**Tuning the volume per atom of NiPtSi2 (Pmc2_1) by strain along [001] under uniaxial stress**

The aim was to find the strain along [001] under uniaxial stress at which the volume per atom of NiPtSi2 (Pmc2_1) came to 13.67 Å³, within 0.01 Å³. The runs used PBE in the unnamed plane-wave code. Only a fixed set of settings was available for the simulations: -4.5, -3, -1.5 and 0 %.

A first calculation at 0 % yielded 13.77 Å³. With the current value too high, the search drew on a basic fact: stretching a crystal usually gives it more volume. Following it, the next run was made at −3 % and gave 13.62 Å³. According to a linear estimate from the last two points, the target lay at about −2.0 %. The run at −1.5 %, the nearest setting, gave 13.69 Å³. In the end the target of 13.67 Å³ was bracketed but not met. The results for the neighbouring settings −3 % and −1.5 % both fell outside the tolerance, with −1.5 % nearer at 13.69 Å³. Joining them with a straight line gave an estimate of about −1.9 % for the point where the target would be reached.